Here the biaxial strain in the (100) plane serves as the setting to be tuned. The goal is a maximum atomic spin moment of 2.17 μB for BaSrCoNiO5 (Pmmm), within 0.04 μB, as calculated with PBE in VASP 6.6.1. Runs could be carried out at -4.5, -3, -1.5 and 0 % and at no other setting.

At 0 %, the result is 2.36 μB. The first run was made at an extreme setting. Its result was too high. This left only the settings on one side as candidates. The next choice was -3 %, which gave 2.28 μB. The target has not yet been reached in this direction. Continuing to -4.5 % gives 2.10 μB. The target of 2.17 μB is not reached within the tolerance by any available setting. It lies between the results for -4.5 % and -3 %, which are neighbours in the range. The result for -4.5 % is nearer, at 2.10 μB. A linear estimate puts the target at about -3.9 %.